Which of these 11 crystals of four elements has an effective electron mass of 0.539 mₑ, give or take 0.020 mₑ? We go through them one by one, computing the effective electron mass with RPBE in VASP. All crystal structures had been relaxed with PBEsol before these calculations were run.

The earlier calculations give us the minimum direct gap of every candidate, as the table shows:

| candidate | minimum direct gap (eV) |
|---|---|
| YSc2In2N5 (R-3m) | 1.88 |
| CsTiCuN2 (P-4m2) | 1.10 |
| BaSrAs4O12 (P2/m) | 3.65 |
| Y6ScGaN8 (C2/m) | 0.68 |
| Ba3ZrTi2O9 (P4mm) | 2.07 |
| ZnCdSn2O6 (R3) | 1.53 |
| Al6Sb3AsP2 (Pmm2) | 0.94 |
| Ca6SeSO4 (P-3m1) | 1.97 |
| Ba3CaNb2O9 (P6_3/mmc) | 3.28 |
| Ba10P5Br4Cl (R-3m) | 1.27 |
| BaSrP4O12 (P2/m) | 5.58 |

For crystals of four elements, earlier results show that the minimum direct gap and the effective electron mass mostly rise together, with a larger minimum direct gap going along with a larger effective electron mass, and that guides the search. First up is Ba10P5Br4Cl, which gives 0.470 mₑ. We're below the target, so we pick ZnCdSn2O6, whose minimum direct gap of 1.53 eV is larger. That gives 0.190 mₑ. The rule of thumb let us down with ZnCdSn2O6, whose result moved away from the target. The minimum direct gap is only part of the picture, and we continue. We're below the target, so we pick BaSrAs4O12, whose minimum direct gap of 3.65 eV is larger. That gives 0.484 mₑ. Since that is too low, BaSrP4O12, with a larger minimum direct gap of 5.58 eV, is next. Result: 0.547 mₑ. That matches the target of 0.539 mₑ, so this is the crystal the search was after.